# Search over thickness of a film with (100) faces for a set electron affinity of MgCdF4 (Cmmm)

Target: an electron affinity of 4.979 eV for MgCdF4 (Cmmm), within 0.060 eV. To get there, the thickness of a film with (100) faces is changed and each run is calculated in VASP 6.6.1 with PBEsol. Runs can be done only at 3.5, 7, 10.4 and 13.9 Å.

At 3.5 Å the result is 4.018 eV. With the first run at the end of the range and the result too low, the search can only go one way. 7 Å comes next and gives 4.708 eV. Right direction, too short a step. The next run at 13.9 Å gives 5.204 eV. The target lies between the results at 7 Å and 13.9 Å, so 10.4 Å is next. It gives 4.945 eV. Target reached, and the search ends after four runs.

In the order they were carried out, the runs were as follows.

<table>
<tr><th>thickness (Å)</th><th>electron affinity (eV)</th></tr>
<tr><td>3.5</td><td>4.018</td></tr>
<tr><td>7</td><td>4.708</td></tr>
<tr><td>13.9</td><td>5.204</td></tr>
<tr><td>10.4</td><td>4.945</td></tr>
</table>